Find the share of O replaced by S that brings the gap between filled and empty levels of SrSnO3 (Imma) to 1.801 eV within 0.060 eV. Calculations use PBEsol in the unnamed code. Restrict the search to 0, 2.78, 4.17 and 16.67 %, since these are the only settings at which runs can be carried out.

Run 1 at 4.17 %: 1.563 eV. The value is below the target. With a single run the direction is unknown, so we try 16.67 %, which gives 1.131 eV. Reversing direction, at 0 % the result is 1.906 eV. A straight line through the two latest results meets the target near 2.3 %, so the next run is at 2.78 %: 1.615 eV. So no available setting reaches 1.801 eV within the tolerance: 0 % and 2.78 % are neighbours whose results lie on either side of it. We settle on 0 %, the closer of the two, with 1.906 eV. By linear interpolation the target corresponds to about 1.0 %.

The table below lists every run described above, in the order in which it was carried out.

```
share replaced (%)  gap between filled and empty levels (eV)
4.17                                                   1.563
16.67                                                  1.131
0                                                      1.906
2.78                                                   1.615
```